### Finding a crystal with a given minimum optical phonon frequency among crystals of space group I4/mmm

We are looking for a minimum optical phonon frequency of 126.66 cm⁻¹, within 5.00 cm⁻¹, among 10 crystals of space group I4/mmm. The minimum optical phonon frequency is calculated for one crystal at a time, with HSE06 in the unnamed plane-wave code.

The table below lists the volume per atom of each candidate, known from earlier calculations.

| candidate | volume per atom (Å³) |
|---|---|
| Zr3C2N | 12.56 |
| Hf3C2N | 12.19 |
| CoAuSn | 16.96 |
| Ag3Pd | 16.92 |
| Ba2HfSe2S2 | 28.83 |
| Sr2SiO4 | 11.94 |
| Ti3C2N | 9.73 |
| Zr3In | 22.52 |
| PdPt3 | 15.02 |
| Zn2AlCu5 | 12.75 |

For crystals of space group I4/mmm, earlier results show the volume per atom and the minimum optical phonon frequency mostly moving in opposite directions, so a larger volume per atom suggests a lower minimum optical phonon frequency. That guides our choice. We start with Ba2HfSe2S2, which gives 57.54 cm⁻¹. Since the result is too low, CoAuSn comes next. Its volume per atom of 16.96 Å³ is smaller. The calculation gives 67.93 cm⁻¹. Being below the target, the result points to a smaller volume per atom. For Sr2SiO4 (volume per atom 11.94 Å³), the calculation gave 146.46 cm⁻¹. Using a linear estimate through the last two points, we aim for a volume per atom of about 13.21 Å³. That leads us to Zn2AlCu5, with 12.75 Å³, and the result is 125.08 cm⁻¹. This crystal fits the target, and the search is done.